Which pressure gives the target minimum direct gap for ZnTe (zinc blende)

I wanted to find the pressure at which ZnTe (zinc blende) had a minimum direct gap of 1.439 eV, to within 0.020 eV, and ran RPBE+D3 calculations in GPAW to find it. The crystal structures had been relaxed with PBE before these calculations. Runs were possible at 0, 1, 2 and 4 GPa and at no other settings.

At 4 GPa, the first result was 1.613 eV.

The result from the first run, made at an end setting, was too high. Because no setting existed past that end, the search could only continue in one direction, and 2 GPa gave 1.440 eV.

The result was within the tolerance, which ended the search after two runs.